The task is to determine at which thickness of a film with (0001) faces the mean nearest-neighbour distance of VAlO3 (R-3) comes to 1.869 Å within 0.002 Å. Each run is a PET-OMat-S calculation in UPET. We are restricted to the settings 4.5, 9.1, 13.6 and 18.2 Å, and no other runs can be performed.

Starting at 9.1 Å, we find 1.905 Å. We are above the target and do not yet know the direction to move in, so we calculate at 13.6 Å as well and get 1.907 Å. That moved away from the target, so the next run is at 4.5 Å, on the opposite side, and yields 1.869 Å. That is close enough to 1.869 Å to meet the tolerance, and the search is therefore finished.